### Selection of a crystal by formation energy from crystals of space group Pm that contain boron

The aim was to find which of 10 crystals of space group Pm that contain boron had a formation energy of -0.3099 eV/atom, within 0.0400 eV/atom. The formation energy was calculated with PBE in GPAW 26.7.0, one candidate at a time.

Values of the volume per atom, taken from earlier calculations, were available for all candidates and are listed below.

```
candidate,volume per atom (Å³)
FeCo2NiB4,7.9
In2BSb2As,27.4
Ti3NbB4,10.9
ScAl2BN4,10.2
AgB3P3,17.0
Fe3CoB4,8.0
AuB3P3,16.7
Fe3NiB4,8.0
ScIn2BN4,13.0
AlGa2BAs4,21.1
```

Since earlier results for crystals of space group Pm that contain boron had mostly paired a larger volume per atom with a higher formation energy, this relation was used to pick the next candidate.

AgB3P3 was calculated first and gave 0.1781 eV/atom. The result exceeded the target, and ScAl2BN4, whose volume per atom was 10.2 Å³, was chosen for its smaller volume per atom. It gave -1.1138 eV/atom. From the last two results, a straight line gave a volume per atom of roughly 14.4 Å³ for the target. ScIn2BN4, with 13.0 Å³, was nearest among those left and gave -0.2730 eV/atom. With this result, the crystal that had been sought was found after three runs.